From 11 crystals that contain carbon, a crystal with a minimum direct gap of 1.4 eV, within 0.1 eV, was sought. Each candidate was calculated individually with PW91 in ABINIT 10.8.3. Before the properties were calculated, each structure had been relaxed at the PBEsol level.

The following table gives the mean atomic mass of each candidate, which was available beforehand.

```
candidate    structure  mean atomic mass (u)
SiCO4            F-43m                  17.3
Si5SnC6           P3m1                  27.6
MgCdC2O6           R-3                  25.7
TiSiC2             R3m                  25.0
SiC               P3m1                  20.0
SnC2O6            C222                  26.5
SiC             P6_3mc                  20.0
SiC                R3m                  20.0
CaMgC2O6           R-3                  18.4
SiC           wurtzite                  20.0
SiC        zinc blende                  20.0
```

Earlier results for crystals that contain carbon had shown a tendency for those with a higher mean atomic mass to have a smaller minimum direct gap, and the search made use of this.

For SiC (P3m1), the first crystal calculated, the result was 2.9 eV.

Since the value exceeded the target, the next candidate had a higher mean atomic mass. This was TiSiC2 (25.0 u), which gave 1.4 eV.

This crystal was therefore the one sought, and the search ended.